### Matching the mean nearest-neighbour distance of BN (wurtzite) to a target by changing the pressure

The aim is to find the pressure at which BN (wurtzite) has a mean nearest-neighbour distance of 1.5515 Å, to within 0.0006 Å. Calculations use GFN1-xTB in tblite. The available settings are 0, 2.5, 5, 7.5 and 10 GPa. No other settings can be run.

We start at 7.5 GPa. The result is 1.5549 Å.

The current result is too high. It is known that pressure usually brings the atoms closer together. This points to 10 GPa, which gives 1.5518 Å.

That is close enough to 1.5515 Å. No further runs are needed.